Target Debye temperature in crystals that contain sulfur

The Debye temperature of 10 crystals that contain sulfur is calculated one by one with PBE (GPAW) until one reaches 549 K within 10 K.

Table of candidates with mean atomic mass, known in advance:

| candidate | structure | mean atomic mass (u) |
|---|---|---|
| LiGaS2 | I-42d | 35 |
| LiInS2 | I-42d | 46 |
| Li4SeS | R-3m | 23 |
| LiBS2 | I-42d | 20 |
| Hg4TeSe2S | P3m1 | 140 |
| Zn2SeS | P-4m2 | 60 |
| InS | rock salt | 73 |
| Hf2SN2 | P6_3/mmc | 83 |
| Pb2TeS | P4/mmm | 144 |
| LiAlS2 | I-42d | 25 |

Among crystals that contain sulfur, those with a higher mean atomic mass have mostly had a lower Debye temperature in earlier results, so the search uses mean atomic mass as a guide.

Hg4TeSe2S first. Result 141 K. This is too low, so the next candidate has a lower mean atomic mass: LiBS2, with 20 u. It gives 555 K. That meets the target of 549 K, so this crystal is the one looked for. Stopped after two runs.